### Share of Zn replaced by Mg required for a given band gap in ZnO (zinc blende)

Calculations with PBE in VASP 6.6.1 locate the share of Zn replaced by Mg that brings the band gap of ZnO (zinc blende) to 3.166 eV, within 0.200 eV. Results are available solely for 0, 25, 50, 75 and 100 %.

A first calculation at 75 % yields 2.648 eV. To learn which way raises the value, which is too low, a second run at 25 % follows, with 1.272 eV. A straight line through the last two runs reaches the target at about 94 %, and the nearest available setting, 100 %, gives 3.483 eV. No available setting reaches the target of 3.166 eV. The neighbouring settings 75 % and 100 % give results on either side of it, but neither lies within the tolerance. The closest is 100 %, with 3.483 eV, and a straight line between the two results reaches the target at about 91 %.